### Using biaxial strain in the (0001) plane to steer GaInSe2 (R3m) toward a chosen density

We look for the biaxial strain in the (0001) plane that brings the density of GaInSe2 (R3m) to 5.39 g/cm³, within 0.01 g/cm³, calculating each setting with PET-MAD-S 1.6+D3(BJ) in UPET 0.3.1. Only the settings -1, 0, +1 and +2 % are available, so the search is limited to these values.

Run one is at 0 %. It gives 5.32 g/cm³.

Our value is too low, and stretching a crystal usually lowers its density. The search therefore moves to -1 %, where we get 5.39 g/cm³.

That is within the tolerance, and the search ends after two runs.